Calculations with SevenNet-0 in SevenNet 0.13.0 are used to answer one question: at which share of Ni replaced by Pt does Ni (fcc) reach a volume per atom of 14.5 Å³, within 0.2 Å³? The available settings are limited to 0, 25, 50, 75 and 100 %. Other settings cannot be computed.

Our first run is at 50 %. It yields 13.4 Å³. The result is too low, but one point alone does not show the direction. A second run at 0 % gives 10.8 Å³.

The last two runs define a straight line. It meets the target at about 71 %, so we take the nearest setting, 75 %. The result is 14.6 Å³. That is close enough to 14.5 Å³, and we can stop here.